**Locating the share of S replaced by Te at which Ga2S3 (Cc) attains a given formation energy**

For Ga2S3 (Cc), the question is which share of S replaced by Te brings the formation energy to −0.521 eV/atom, within 0.020 eV/atom. This is answered by calculations with PBE in the unnamed code. Runs are limited to 0, 33.3, 66.7, 83.3 and 100 %, and no intermediate settings are available.

At 66.7 %, the starting point, the result is −0.409 eV/atom. This is too high, and a single run does not show which way to go, so a second run is made at 83.3 %. It gives −0.354 eV/atom. A linear estimate from the last two results places the target near 33 %. We therefore run at 33.3 %, the closest available setting, and obtain −0.527 eV/atom. This agrees with the target of −0.521 eV/atom within the tolerance, and the search ends after three runs.